## Finding a crystal among crystals of two elements that has the wanted maximum atomic spin moment

Which of these 10 crystals of two elements has a maximum atomic spin moment of 2.438 μB, within 0.070 μB? The maximum atomic spin moment is calculated with LDA (VWN) in FLEUR, one candidate at a time. For the structures, we relied on a prior relaxation with PBEsol.

Earlier calculations have already provided the density of states near the Fermi level for all candidates. They are:

\begin{tabular}{lrr}
\hline
candidate & structure & DOS within 0.2 eV of the Fermi level (states/eV per atom) \\
\hline
CoNi & WC type & 1.05 \\
Ni4N & Pm-3m & 1.58 \\
FeCo & R-3m & 1.80 \\
Fe2Si & P-3m1 & 0.65 \\
NiO & rock salt & 0.93 \\
CoAg & P4/mmm & 1.29 \\
FeNi & Pmmn & 1.01 \\
GdN & rock salt & 0.06 \\
MnFe3 & P2/m & 1.17 \\
Mn2Co & Fmmm & 2.04 \\
\hline
\end{tabular}

Earlier results for crystals of two elements show that those with a higher density of states near the Fermi level mostly have a smaller maximum atomic spin moment. This helps decide which candidate to try next. We start with FeCo, which gives 1.797 μB. Too low. We move to a lower density of states near the Fermi level and try CoAg (1.29 states/eV per atom), which gives 1.712 μB. Against the rule of thumb, CoAg moved the result away from the target. The density of states near the Fermi level clearly isn't the whole story, so the search goes on. Since that is too low, we pick FeNi, whose density of states near the Fermi level is lower at 1.01 states/eV per atom. Its result is 2.436 μB. This is the crystal the search was after, found after three runs.